We want the effective hole mass of SiS2 (Ibam) to be 1.370 mₑ, within 0.070 mₑ, and vary the pressure to get there. The calculations use PBE+D3(BJ) in VASP 6.6.1. Only the following settings can be run: 0, 2, 4 and 8 GPa.

Starting at 0 GPa, the value comes out as 1.512 mₑ.

First run: extreme setting, value too high. Only the settings on one side remain, so 2 GPa comes next. Result: 1.181 mₑ. Since 0 GPa and 2 GPa are adjacent settings and the target 1.370 mₑ lies between their results, the search cannot go further. Neither result is within the tolerance. The closer is 0 GPa, giving 1.512 mₑ. A linear estimate between the two places the target at roughly 0.9 GPa.